### Finding the pressure at which CdSe (zinc blende) reaches a given minimum direct gap

We want to find the pressure that brings the minimum direct gap of CdSe (zinc blende) to 0.57 eV, with a tolerance of 0.01 eV, using PBEsol calculations in VASP. Only the settings 0, 1.5, 3 and 4.5 GPa are open to calculation, so the search proceeds over this list alone.

Our first run is made at 0 GPa, and it gives 0.47 eV.

The value from the first run, made at an extreme setting, is too low. Because no setting lies further out on that side, the search must turn toward the others, and the next run, with 3 GPa, gives 0.57 eV.

That settles it: 3 GPa gives 0.57 eV, which meets the target of 0.57 eV after two runs.